Searching crystals that contain indium for a target maximum zone-centre phonon frequency without LO shift

Among 15 crystals that contain indium, one with a maximum zone-centre phonon frequency without LO shift of 600.26 cm⁻¹ is sought, within 20.00 cm⁻¹. The candidates are calculated one by one with SevenNet-0 in SevenNet 0.13.0. Earlier calculations give the volume per atom for every candidate. They are listed here.

\begin{tabular}{lrr}
\hline
candidate & structure & volume per atom (Å³) \\
\hline
In2CO & P3m1 & 16.932 \\
AlInS3 & R-3 & 20.089 \\
InCuO & Aem2 & 17.175 \\
In3SbAsP & Imm2 & 30.593 \\
AlInSe3 & P6\_3/mmc & 24.995 \\
In5Sb3P2 & I-4m2 & 32.302 \\
GaInO3 & R-3 & 11.595 \\
Cs2InAuBr6 & Fm-3m & 35.112 \\
InNi3Sn3 & Cm & 18.284 \\
GaInSbP & Pmm2 & 28.013 \\
CaZrIn3Sn3 & P4mm & 25.371 \\
TaInSi2O8 & I-4m2 & 10.941 \\
AlGaIn2Sb4 & Cm & 33.276 \\
GaInAsP & R3m & 25.077 \\
InAgO2 & R-3m & 15.427 \\
\hline
\end{tabular}

Earlier results for crystals that contain indium show a trend. Those with a larger volume per atom mostly have a lower maximum zone-centre phonon frequency without LO shift. This trend guides the choice of candidates.

1. The first crystal tried is InNi3Sn3, with a maximum zone-centre phonon frequency without LO shift of 208.77 cm⁻¹.
2. The value falls short of the target. The search moves to a smaller volume per atom. TaInSi2O8 has 10.941 Å³ and gives 979.40 cm⁻¹.
3. A straight line through the last two results puts the target at a volume per atom of about 14.554 Å³. Of the crystals left, InAgO2 comes nearest, with 15.427 Å³. It gives 545.43 cm⁻¹.
4. The value is too low. The next crystal, GaInO3, has a smaller volume per atom of 11.595 Å³. The result is 608.39 cm⁻¹.

This crystal meets the target. No further candidates were checked.